The aim is to find which of 9 films that contain titanium has a work function of 4.4 eV, within 0.1 eV. The work function is calculated for one candidate at a time with PBEsol in Quantum ESPRESSO.

For each candidate, the mean nearest-neighbour distance was already available from earlier calculations:

| candidate | crystal structure | film | mean nearest-neighbour distance (Å) |
|---|---|---|---|
| TiPdGe(10-10) | P-62m | 13.2 Å | 2.534 |
| ZrTi2CN2(11-20) | P3m1 | 4.6 Å | 2.070 |
| ZrTiSi4(010) | Amm2 | 3.6 Å | 2.436 |
| TiAl(110) | P4/mmm | 8.0 Å | 2.752 |
| Ti4VCN4(001) | Immm | 7.4 Å | 2.020 |
| HfTiN2(010) | C2/m | 13.9 Å | 2.101 |
| TiAu4(100) | I4/m | 12.9 Å | 2.765 |
| Ti2NbCN2(010) | Imm2 | 4.3 Å | 2.064 |
| TiPdSi2(100) | P2_1/m | 9.7 Å | 2.434 |

Among films that contain titanium, a larger mean nearest-neighbour distance has mostly come with a larger work function in earlier results. The search used this to decide which candidate to try.

1. The first calculation, for ZrTi2CN2(11-20), gives 3.5 eV.
2. Since the value is too low, the next candidate is ZrTiSi4(010), with a larger mean nearest-neighbour distance of 2.436 Å. Its result is 4.4 eV.

This is within the tolerance, and the search ended after two runs with this crystal.